For BeAl (WC type), the mean nearest-neighbour distance depends on the pressure. Runs with LDA in Quantum ESPRESSO find the pressure that gives 2.5022 Å, within 0.0030 Å. Only the settings 0, 2, 4, 6 and 8 GPa can be computed.

Run 1 is at 6 GPa. It gives 2.4614 Å.

Result so far: too low. From physics, pressure usually brings the atoms closer together. The search therefore continues with 4 GPa, which gives 2.4726 Å.

The last two runs define a straight line. It meets the target near -1.3 GPa. The closest setting is 0 GPa, which gives 2.5013 Å.

This matches 2.5022 Å within the tolerance. The search stops after three runs.

The table lists all runs in the order in which they were made.

| pressure (GPa) | mean nearest-neighbour distance (Å) |
|---|---|
| 6 | 2.4614 |
| 4 | 2.4726 |
| 0 | 2.5013 |